The aim is to find the pressure at which the density of Ba3ZrTi2O9 (Pmm2) reaches 6.214 g/cm³, within 0.020 g/cm³. This is determined by calculations with SevenNet-l3i5 in SevenNet 0.13.0. Runs are restricted to the settings 0, 2.5, 5 and 10 GPa.

The first run, at 0 GPa, gives 5.806 g/cm³.

At this stage the result was too low. It is known that pressure raises the density. Accordingly, the search moved to 5 GPa, where the calculated value was 6.019 g/cm³.

Drawing a straight line through the two latest results gives about 9.6 GPa for the target. The run is made at 10 GPa, the nearest available setting, and yields 6.206 g/cm³.

This result lies within the tolerance, and the search ended.

In order of execution, the runs were as follows.

```
pressure (GPa),density (g/cm³)
0,5.806
5,6.019
10,6.206
```